# Setting the density of PbO (Pbcm) by share of O replaced by S

At what share of O replaced by S does the density of PbO (Pbcm) reach 7.6 g/cm³, within 0.1 g/cm³? Calculations with r2SCAN+rVV10 in the unnamed code answer this. Calculations can be done for 0, 25, 50 and 100 % and for no other setting.

The first run, at 50 %, gives 8.0 g/cm³. That is too high. One run does not show which way to go, so we try 100 %. This gives 7.6 g/cm³. The target is 7.6 g/cm³, and this result lies within the tolerance. We stop here.